ZnCd2Hg3Te6 (P3m1) and the biaxial strain in the (10-10) plane needed for a target mean nearest-neighbour distance

At which biaxial strain in the (10-10) plane does the mean nearest-neighbour distance of ZnCd2Hg3Te6 (P3m1) reach 2.7945 Å, within 0.0010 Å? Calculations with PBEsol in VASP 6.6.1 answer this. We can compute the crystal only at 0, +1.2, +2.4 and +3.6 %.

The search opens at +1.2 % with a result of 2.7778 Å. So far the result is too low, and physics points the way: stretching a crystal usually moves its atoms apart. The search therefore tries +3.6 % and obtains 2.7944 Å. That meets the target of 2.7945 Å within the tolerance, so no further runs are needed.